For Sc2GeO5 (C2/c), the share of Sc replaced by Ga is varied until the band gap comes to 6.3 eV within 0.1 eV. Runs use VASP with HSE06. The structures were relaxed beforehand with r2SCAN. Runs are possible only at 0, 33.3, 41.7, 91.7 and 100 %.

Starting at 33.3 %, the result is 5.5 eV. The value is too low. With only one run the direction is unknown, so the next run probes 41.7 % and gives 5.2 eV. Drawing a straight line through the last two runs puts the target at about 10.9 %. The run at 0 %, nearest to it, gives 6.2 eV. The tolerance is met, which completes the search after three runs.